Dependence of the volume per atom of Ta3Nb3Sn2 (Pmm2) on share of Nb replaced by Zr

Calculations with PBEsol in VASP were used to find the share of Nb replaced by Zr at which Ta3Nb3Sn2 (Pmm2) has a volume per atom of 19.242 Å³, within 0.080 Å³. The calculations are limited to 0, 33.3, 66.7 and 100 %.

The first run, at 33.3 %, gave 18.683 Å³. Since one run alone gives no direction and the value was too low, a second run followed at 0 %. It yielded 18.183 Å³.

Drawing a straight line through the last two results gives about 71 % for the target. The closest setting available, 66.7 %, gave 19.214 Å³. This meets the tolerance. In total, the search required three runs.